The aim is to identify, among 8 crystals of space group R-3m that contain nitrogen, a crystal whose lattice thermal conductivity at 300 K is 13.56 W/(m K) within 0.40 W/(m K). Candidates are calculated sequentially with PET-OMat-S, using UPET.

For each candidate, the Debye temperature from earlier calculations is given in the following table.

| candidate | elastic Debye temperature (K) |
|---|---|
| Y2ScInN4 | 554.5 |
| InAlN2 | 635.2 |
| ScAl2GaN4 | 852.8 |
| ScAlN2 | 891.4 |
| GaAlN2 | 822.8 |
| MgSnN2 | 612.9 |
| Y2ScAlN4 | 623.9 |
| MgGeN2 | 788.6 |

For crystals of space group R-3m that contain nitrogen, earlier results indicate that the lattice thermal conductivity at 300 K is mostly higher where the Debye temperature is higher. This trend is used to select the next candidate.

Starting with Y2ScAlN4, the calculated lattice thermal conductivity at 300 K is 4.65 W/(m K). The result is too low. The next candidate therefore has a higher Debye temperature: ScAlN2, at 891.4 K, which gives 16.42 W/(m K). A straight line through the last two results places the target at a Debye temperature of about 826.4 K. Of the remaining candidates, GaAlN2 comes closest, at 822.8 K, and gives 13.39 W/(m K). The result agrees with the target of 13.56 W/(m K) within the tolerance, and this crystal is therefore the one that was sought.